For PbTe (rock salt), the question is which share of Te replaced by Se gives a mean nearest-neighbour distance of 3.2845 Å, within 0.0090 Å. Calculations with PBE, run in VASP, are used to answer it. The data set covers the settings 0, 25, 50, 75 and 100 % and no others.

The search starts at 100 %, and the value there is 3.1108 Å. Run one used an extreme setting and fell short of the target. With only one direction left to try, 75 % came next and gave 3.1594 Å.

From the last two runs, a linear estimate places the target at roughly 11 %. The next run is at 0 %, the closest available setting, and yields 3.2841 Å. That result is close enough to the target of 3.2845 Å, and no further runs are needed.